This section records a search among 10 crystals that contain nickel for one with a longitudinal speed of sound of 5.97 km/s, with a tolerance of 0.06 km/s. Candidates are calculated one after another with PET-OMat-S using UPET. Each candidate is listed below together with its mean atomic mass, which is already known.

| candidate | mean atomic mass (u) |
|---|---|
| Co2NiMo (Pmm2) | 68.1 |
| TaNiIr2Si4 (Pm) | 92.1 |
| CoNi7SiGe7 (Cm) | 62.9 |
| Al4Ni4CuIr (Cm) | 59.8 |
| HfTi2Ni2Si3 (Pm) | 59.5 |
| NiF2 (rutile) | 32.2 |
| CoNi2PdPt (Pc) | 95.6 |
| Fe2Ni3Pt3 (P4mm) | 109.1 |
| Y2Ni2SiTe (R3m) | 75.1 |
| NiIrRu2Si8 (P2/m) | 56.5 |

The choice is guided by earlier results for crystals that contain nickel: within that group, those with a higher mean atomic mass mostly show a lower longitudinal speed of sound.

The first candidate is HfTi2Ni2Si3, with a longitudinal speed of sound of 5.32 km/s.

Since the result falls short of the target, NiF2 is chosen next for its lower mean atomic mass of 32.2 u. Its value is 6.05 km/s.

This is too high, so the next candidate has a higher mean atomic mass: NiIrRu2Si8, with 56.5 u. It gives 5.93 km/s.

This is the crystal sought, as its value is close enough to 5.97 km/s.